Crystals that contain lithium with a target elastic constant C11: a computational search

The aim is to find, among 9 crystals that contain lithium, a crystal whose elastic constant C11 equals 160 GPa to within 5 GPa. Candidates are evaluated successively by SevenNet-0 calculations with SevenNet.

The formation energy of each candidate, known from earlier calculations, is listed below.

```
candidate         structure  formation energy (eV/atom)
LiTaNbAgO6               R3                     −2.2500
Li2TaNbS6                R3                     −0.9534
LiCuSi                P-62m                     −0.1386
LiMg              CsCl type                     −0.0527
LiTaO2             P6_3/mmc                     −2.3275
LiSc2Co             Heusler                     −0.1691
LiGa2AgO4              P3m1                     −1.4209
LiMgBi         half-Heusler                     −0.2366
Li4TaNb2BiO12            R3                     −2.2351
```

As earlier results for crystals that contain lithium show, candidates whose formation energy is higher usually have an elastic constant C11 that is lower. The search is steered by this trend.

1. The search starts with LiMgBi, which gives 38 GPa.
2. The result being too low, the search proceeds to Li4TaNb2BiO12, whose formation energy of −2.2351 eV/atom is lower. It returns 162 GPa.

With this result, the desired crystal has been found after two runs in total.